Which of 9 films that contain silicon has a work function of 4.287 eV, within 0.040 eV? To answer this, the work function was calculated for one candidate at a time with PBE in VASP 6.6.1.

The mean nearest-neighbour distance of each candidate, known from earlier calculations, is listed in the following table.

```
candidate        crystal structure                     film  mean nearest-neighbour distance (Å)
Ti2PdPtSi2(100)             Pmn2_1                    7.6 Å                                2.466
Pt2Si(100)                  I4/mmm                   11.9 Å                                2.462
CoNiSi4(100)                  C2/m                   18.6 Å                                2.304
NiIrSi2(010)                Pmc2_1                   12.0 Å                                2.329
Ni2PtIrSi4(010)                  –  12 Å, Ir at the surface                                2.319
NiPdSiGe(100)               Pmn2_1                    5.2 Å                                2.336
HfPtSi(001)                   Pnma                   11.3 Å                                2.562
SrAg2Si2(100)               I4/mmm                    8.8 Å                                2.623
YAlSi(110)                    Cmcm                    3.7 Å                                2.672
```

For films that contain silicon, earlier results indicate that the work function is mostly smaller where the mean nearest-neighbour distance is larger. This relation was used to choose candidates.

To begin, SrAg2Si2(100) is taken, giving a work function of 3.807 eV. Since the value falls short, a candidate with a smaller mean nearest-neighbour distance comes next. That is Ti2PdPtSi2(100) (2.466 Å), which gives 4.489 eV. The value lies above the target. The search therefore moves to HfPtSi(001), whose mean nearest-neighbour distance of 2.562 Å is larger, and obtains 4.106 eV. At the end of the search, no candidate matched. The results so far, combined with the rule that guided the selection, narrow the expected mean nearest-neighbour distance to values between 2.466 Å and 2.562 Å. No candidate left untried falls within these bounds. The closest result, 4.106 eV, was obtained for HfPtSi(001) over three runs in total.